Task: tune the share of P replaced by As until AlGa2P3 (Cc) has a band gap of 1.51 eV, within 0.02 eV. All runs are r2SCAN in VASP. The available settings are limited to 0, 16.7, 50, 83.3 and 100 %, and the answer must be sought among these.

Run 1 at 50 % gives 1.70 eV. That is too high, and one run doesn't show which way to go, so we tried 16.7 % next. It gives 1.83 eV. The linear estimate says about 99 %. We ran the nearest available setting, 100 %, and got 1.41 eV. From a straight line through the two latest results, the target should be near 80 %. At 83.3 %, the closest option, the result is 1.50 eV. That is within the tolerance, so the search stops here after four runs.